We searched 9 crystals of space group P3m1 that contain carbon for an elastic constant C13 of 182 GPa (tolerance 3 GPa), calculating one candidate after another with SevenNet-l3i5 in SevenNet 0.13.0.

From earlier calculations, the candidates have the following formation energies:

| candidate | formation energy (eV/atom) |
|---|---|
| VWCN | −0.49 |
| PtSi5SnC5 | 0.01 |
| TaNbC | −0.58 |
| TiWC | −0.50 |
| NbVCN | −0.71 |
| Ti3V3Si2C4 | −0.75 |
| TiTaVC3 | −0.69 |
| ZrWC | −0.34 |
| HfSi5SnC5 | 0.14 |

Going by earlier results for crystals of space group P3m1 that contain carbon, candidates with a higher formation energy should mostly have a lower elastic constant C13, so the choice is made on that basis.

We began with NbVCN, which gives 239 GPa.

Above the target, hence a higher formation energy: ZrWC, with −0.34 eV/atom, gives 160 GPa.

From the last two runs, a linear estimate points to a formation energy of about −0.44 eV/atom. VWCN, with −0.49 eV/atom, is closest among the rest and yields 117 GPa.

For VWCN the value went the wrong way despite the rule of thumb, which shows that the formation energy does not decide everything. We carried on. Since the value falls short, we chose TiTaVC3, with a lower formation energy of −0.69 eV/atom, and obtained 184 GPa.

So this is the one, and the search is complete after four runs.